The in-plane stress of MgZnF4 (Cmmm) should come to −1.3 GPa, give or take 0.3 GPa. We vary the biaxial strain in the (001) plane and compute the in-plane stress with SevenNet-l3i5 in SevenNet 0.13.0. We can only run the calculations at -2, -1, +1 and +2 %.

We start at −2 %. The result is −3.1 GPa.

Because more stretching needs more tensile stress, a result that is too low calls for a move toward +1 %. That run gives 1.4 GPa.

A linear estimate from the last two runs points to about −0.8 %. We run the nearest setting, −1 %, and get −1.5 GPa.

That matches −1.3 GPa within the tolerance, and the search is done.